At which thickness of a film with (11-20) faces does the band gap of HgZnTe2 (R3m) reach 1.72 eV, within 0.05 eV? We answer this with PBEsol+D3(BJ) calculations in GPAW. The structures used here come from an earlier relaxation with PBE. The available settings are 4.5, 6.8, 9 and 11.3 Å. Runs at any other setting are not possible.

We begin with 11.3 Å and obtain 0.83 eV. We started at an extreme setting. The value there is too low. This leaves settings on one side only. Next comes 9 Å, with a result of 1.06 eV. The last step went the right way, but not far enough. So we go on to 6.8 Å. It gives 1.08 eV. This is closer, but still short of the target. The next run is at 4.5 Å, further on. The result is 1.73 eV. It is within the tolerance. So four runs were enough to reach the target.